## Search over biaxial strain in the (0001) plane for a set in-plane stress in Mo2TeSe2S (P3m1)

For Mo2TeSe2S (P3m1), at which biaxial strain in the (0001) plane does the in-plane stress come to -2.764 GPa within 0.300 GPa? This is settled by PET-MAD-S 1.6+D3(BJ) calculations in UPET 0.3.1. The set-up allows -1.5, -0.75, +0.75 and +1.5 % only, so any answer has to come from one of these.

The first run, at +0.75 %, gives 1.215 GPa. -0.75 % was chosen next because more stretching needs more tensile stress and the last value was too high. It comes out at -1.372 GPa. By a linear estimate the target sits at about -1.56 %, so the next run is at the nearest available setting, -1.5 %. Result: -2.885 GPa. This meets the target of -2.764 GPa to within the tolerance, and the search ends.